Screening crystals that contain phosphorus by effective hole mass

We want a crystal with an effective hole mass of 0.7 mₑ, within 0.1 mₑ, from a list of 13 crystals that contain phosphorus. Method: PBEsol, program: VASP, one candidate per run.

Below is the band gap per candidate, as found in earlier calculations.

| candidate | structure | band gap (eV) |
|---|---|---|
| Na2SbPN4 | I-4 | 2.269 |
| Al4PN3 | Pm | 0.466 |
| Y2AsPO8 | I-4m2 | 4.217 |
| Si2PN3 | P2_1 | 1.814 |
| GaInAsP | I2_12_12_1 | 0.376 |
| CuPN2 | I-42d | 1.772 |
| VBi2PO8 | I-4 | 2.215 |
| Al2InSbP2 | I-4m2 | 0.872 |
| Al3As2P | P6_3mc | 1.534 |
| YPO4 | P6_222 | 5.540 |
| SrZn2P2 | P-3m1 | 0.701 |
| Zn3SiGe2P6 | C2 | 0.328 |
| Ga5As4P | R3m | 0.621 |

In earlier results for crystals that contain phosphorus, those with a larger band gap mostly showed a larger effective hole mass. So we lean on the band gap when choosing.

The first run is GaInAsP, giving 0.1 mₑ.

That falls short. Trying a larger band gap with Al2InSbP2 (0.872 eV) gives 0.2 mₑ.

Below target. Next is Al3As2P, with a larger band gap (1.534 eV). Result: 0.3 mₑ.

The linear estimate points to a band gap of about 4.182 eV. Closest among the rest is Y2AsPO8, with 4.217 eV. Result: 3.5 mₑ.

A straight line through the last two results puts the target at a band gap of about 1.869 eV. Of those left, Si2PN3 (1.814 eV) is closest, and it gives 0.8 mₑ.

This is the crystal we were looking for, found after five runs.